## Al2GaInN4 (P4/mmm): search over pressure for a target band gap

Aim of this series: the pressure giving Al2GaInN4 (P4/mmm) a band gap of 1.310 eV within 0.009 eV, found from runs with PBEsol in Quantum ESPRESSO 7.5. Settings available for the runs: 0, 2, 4 and 8 GPa. Nothing in between could be run.

The series began at 0 GPa, with a result of 1.121 eV. The result of the first run, made at an end of the range of settings, was too low. That left only the settings on one side. 2 GPa was tried next and gave 1.171 eV.

The last two results, joined by a straight line, put the target near 7.6 GPa. The next run was at 8 GPa, the closest available, and gave 1.310 eV. This result was close enough to the target of 1.310 eV, within the tolerance, and the search was finished.